# Search for the pressure that sets the lattice parameter c of WMoO6 (P4/mmm)

We determine, with PBEsol calculations in Quantum ESPRESSO, the pressure that brings the lattice parameter c of WMoO6 (P4/mmm) to 7.52 Å within 0.01 Å. Calculations are available only at 0, 4, 8 and 16 GPa.

A first calculation at 16 GPa gives 7.45 Å. The value so far is too low. Since pressure usually shortens the lattice parameters, the next setting is 8 GPa, which gives 7.52 Å. With this result inside the tolerance, the search is complete after two runs.